For GaAs (wurtzite), the thickness of a film with (10-10) faces is varied until the electron affinity comes within 0.02 eV of 3.25 eV, with each setting calculated in Quantum ESPRESSO at the revPBE+D3(BJ) level. The geometries are those obtained from an earlier relaxation with LDA. Runs are restricted to the settings 3.4, 6.9, 10.3 and 13.7 Å.

The first run is made at 13.7 Å and gives 3.72 eV. With the first run made at a limit of the range and its value too high, settings on only one side are left for consideration. 6.9 Å is selected next. The result is 3.63 eV. Since the last change brought the value closer but not yet to the target, a run at 3.4 Å, beyond the previous setting, is carried out and yields 3.26 eV. This result is accepted as within the tolerance, and the search is concluded.